The aim is to find, among 15 crystals that contain silicon, a crystal with a minimum direct gap of 3.503 eV within 0.200 eV. Candidates are calculated one after another with HSE06@PBE in GPAW 26.7.0. All geometries had been relaxed with PBEsol prior to the calculations reported here.

Each candidate is listed here with its mean atomic mass, which needs no new calculation.

```
candidate     structure  mean atomic mass (u)
Si3Ge             P-4m2                  39.2
Si3Ge2SnN8           Pm                  32.9
ZnSiO3              R-3                  28.3
Mg2Zn2SiGeO8         Cm                  29.1
Hf2SiPbO8          P3m1                  60.0
Si3SnO8            Fmm2                  27.6
Si3N4             Fd-3m                  20.0
SiAs2O7          P6_3/m                  29.0
Si3GeC2          C222_1                  30.2
Si3GeC2              C2                  30.2
ZnGa6SiN8         P-42m                  39.0
ZrSi3Ge2N8           C2                  30.9
Si4PbC5            P3m1                  38.0
LiSiBO4             I-4                  15.7
Mg2SiSnO6            Cc                  29.1
```

The choice here is guided by earlier results for crystals that contain silicon: a higher mean atomic mass mostly comes with a smaller minimum direct gap.

First in line is LiSiBO4, with a calculated value of 8.992 eV.

Too high. A higher mean atomic mass should help, so Si3Ge (39.2 u) comes next and yields 1.212 eV.

Next comes Si3Ge2SnN8, whose mean atomic mass of 32.9 u is closest to the linear estimate of 32.3 u. Its result is 4.040 eV.

This is too high, so a crystal with a higher mean atomic mass is tried next: Si4PbC5, whose mean atomic mass is 38.0 u. It gives 1.973 eV.

The search ends here without a match. From the results so far and the rule that guided the search, the wanted crystal should have a mean atomic mass between 32.9 u and 38.0 u, but none of the untried candidates falls in that range. The closest result came from Si3Ge2SnN8, at 4.040 eV.